### Biaxial strain in the (001) plane as a handle on the volume per atom of Al2GaInO6 (Cm)

Here's the question: at which biaxial strain in the (001) plane does the volume per atom of Al2GaInO6 (Cm) reach 11.092 Å³, to within 0.020 Å³? We answer it with PBE calculations in Quantum ESPRESSO 7.5. Before guessing, remember that the setting can only be -1, 0, +1 and +2 %, because those are the runs we are able to do.

The first run, at 0 %, gives 10.947 Å³. Here is the reasoning. The value is too low, and stretching a crystal usually gives it more volume. Following that, we pick +2 % and get 11.222 Å³. Put a straight line through the last two results and it crosses the target around +1.1 %. The closest setting on offer is +1 %, which gives 11.082 Å³. Here the result is inside the tolerance, and the search is done after three runs.